Calculations with LDA in VASP 6.6.1 are used to identify which of 9 crystals of space group P-6m2 has an elastic constant C12 of 55.5 GPa, to within 7.0 GPa. They are done one candidate at a time.

Earlier calculations give the formation energy for each candidate, as shown below.

```
candidate   formation energy (eV/atom)
TaMoC2                          −0.238
CsBa2PI2                        −1.591
LaScO3                          −3.556
Cr3Ge2                           0.035
Rb3ICl2                         −1.954
Ba2AgAuBi2                      −0.754
CsBa2PCl2                       −1.825
CsBa2PBr2                       −1.746
NaTaSeS                         −1.178
```

Since earlier results for crystals of space group P-6m2 show that a higher formation energy mostly comes with a higher elastic constant C12, the candidates are chosen with this in mind.

The first candidate is CsBa2PBr2, and its elastic constant C12 comes out as 23.0 GPa.

Since the value lies below the target, NaTaSeS follows, with its higher formation energy of −1.178 eV/atom. It yields 48.2 GPa.

From the last two results, a linear estimate places the target near a formation energy of −1.013 eV/atom. Ba2AgAuBi2, with −0.754 eV/atom, is the nearest candidate left and gives 51.3 GPa.

Since this is within the tolerance, this crystal is the one that was looked for.